**Finding the strain along [1-100] under uniaxial stress that gives Co3NiSi4 (R3) the wanted density**

Using PBEsol in VASP, we look for the strain along [1-100] under uniaxial stress at which Co3NiSi4 (R3) reaches a density of 6.860 g/cm³, allowing 0.006 g/cm³ either way. Only a fixed set of settings is available for runs, namely -4.5, -3, -1.5 and 0 %.

Our first run is at 0 %, with a result of 6.771 g/cm³. Running -1.5 % next gives 6.815 g/cm³. The choice of side comes from the fact that stretching a crystal usually lowers its density, and the value before it was too low. A linear estimate from the last two runs gives about -3.0 %. The nearest setting we can use is -3 %, and it gives 6.858 g/cm³. The target of 6.860 g/cm³ is met within the tolerance, and the search ends here.